## Finding among crystals of two elements a crystal with a target mean nearest-neighbour distance

We searched among 13 crystals of two elements for one with a mean nearest-neighbour distance of 2.44 Å, within 0.06 Å, calculating the mean nearest-neighbour distance of one candidate at a time with PET-OMat-S in UPET.

The mean atomic mass of each candidate was already known and was listed in the table below.

| candidate | structure | mean atomic mass (u) |
|---|---|---|
| Ta3Mo2 | I4/mmm | 147 |
| GeO2 | P6_222 | 35 |
| FeCo7 | Cmm2 | 59 |
| Hf2Pd | I4/mmm | 154 |
| TiS | zinc blende | 40 |
| Li2S | antifluorite | 15 |
| BaS | rock salt | 85 |
| Fe3Si | Cu3Au type | 49 |
| Si5C | P3m1 | 25 |
| P3N5 | Imm2 | 20 |
| VRu | CsCl type | 76 |
| ScFe2 | cubic Laves | 52 |
| In2Pb | antifluorite | 146 |

For crystals of two elements, earlier results indicated that a higher mean atomic mass mostly went with a larger mean nearest-neighbour distance. We used this to choose among the candidates.

1. Starting with Hf2Pd, we found a mean nearest-neighbour distance of 2.89 Å.
2. The last value exceeded the target, so BaS, with its lower mean atomic mass of 85 u, was calculated next, giving 3.23 Å.
3. The rule of thumb failed for BaS, whose result moved away from the target. Since mean atomic mass evidently did not settle the matter alone, we carried on. Since the last result was too high, a candidate with a lower mean atomic mass was taken. For Li2S (15 u), 2.47 Å was obtained.

This crystal fell within the tolerance, so the search was complete after three runs.